We determine, with PBE in VASP 6.6.1, the pressure at which Si (Cmcm) attains a lattice parameter c of 12.750 Å to within 0.020 Å. Calculations are available only at 0, 2, 4, 6 and 8 GPa.

The first run, at 8 GPa, gives 12.307 Å. With the value too low, the next step follows from physics: pressure usually shortens the lattice parameters. Hence 6 GPa, giving 12.404 Å.

A straight line through the last two runs reaches the target at about -1.1 GPa. The nearest available setting, 0 GPa, gives 12.745 Å. The result lies within tolerance, so the search stops after three runs.